Search among crystals that contain strontium for a target maximum zone-centre phonon frequency without LO shift

We searched 16 crystals that contain strontium for one with a maximum zone-centre phonon frequency without LO shift of 830.23 cm⁻¹ (within 20.00 cm⁻¹). Candidates were calculated one after another with MACE-MPA-0 in MACE 0.3.16. The table below lists the volume per atom of each candidate, taken from earlier calculations.

```
candidate	structure	volume per atom (Å³)
Sr2TiPbO6	Amm2	14.48
K2SrSnCl6	P4/mmm	35.76
SrSn2PbO6	I-42m	13.83
Sr4N2O	I4/mmm	21.82
SrCaSn2O6	Amm2	13.81
SrHfSi3O9	P-6c2	14.01
Sr4Sb2O	I4/mmm	30.96
NaSrTa2O6	Cmmm	13.00
Sr2HfSnO6	Fm-3m	13.95
Ba2SrHf3O9	Pmm2	14.64
SrIn2SbP	P6_3mc	30.97
Sr2TiPbO6	P4/mmm	14.00
Sr2ZrPbO6	Pmm2	15.51
Sr2TiIrO6	I4/m	12.52
Sr3HfTi2O9	Cmmm	12.91
BaSrZr2O6	Imm2	14.92
```

The choice followed earlier results for crystals that contain strontium, in which a larger volume per atom was mostly accompanied by a lower maximum zone-centre phonon frequency without LO shift. For Sr4Sb2O, the first candidate, the result was 257.61 cm⁻¹. Since the result was too low, we chose Sr3HfTi2O9, with a smaller volume per atom (12.91 Å³). Its result was 821.64 cm⁻¹. The result was within the tolerance, and the search ended with this crystal.